At which strain along [110] under uniaxial stress does the density of SrHfO3 (cubic perovskite) reach 7.36 g/cm³, within 0.01 g/cm³? This was determined by PBE calculations in VASP 6.6.1. Results can be obtained at -1.6, -0.8, 0, +0.8 and +1.6 %, but not at intermediate or further settings.

A first calculation at -1.6 % gives a value of 7.41 g/cm³.

So far the value is too high. It is known that stretching a crystal usually lowers its density. The search therefore continues with 0 %, and the result is 7.36 g/cm³. The tolerance is satisfied with this run, which concludes the search after two runs.